Progress on finding the strain along [1-100] under uniaxial stress that gives MoP (WC type) the wanted volume per atom

Our aim was to locate the strain along [1-100] under uniaxial stress at which MoP (WC type) has a volume per atom of 14.236 Å³, allowing a deviation of 0.010 Å³, and we did this through a series of PBEsol calculations in GPAW. Only the settings -1.5, -0.75, 0, +0.75 and +1.5 % were available for runs, and no values between them have been computed.

At -0.75 %, the first calculation returned 14.108 Å³. The value obtained so far was too low, and since stretching a crystal usually gives it more volume, the search moved to +0.75 %, which gave 14.215 Å³.

The direction was right but the step was too small, so the following run went further, to +1.5 %, where we found 14.269 Å³. The search ended without a setting that meets the tolerance. The target of 14.236 Å³ lies between the results for the neighbouring settings +0.75 % and +1.5 %, but neither comes close enough, and the nearer of the two is +0.75 % with 14.215 Å³. A straight line between the two results reaches the target at about +1.04 %.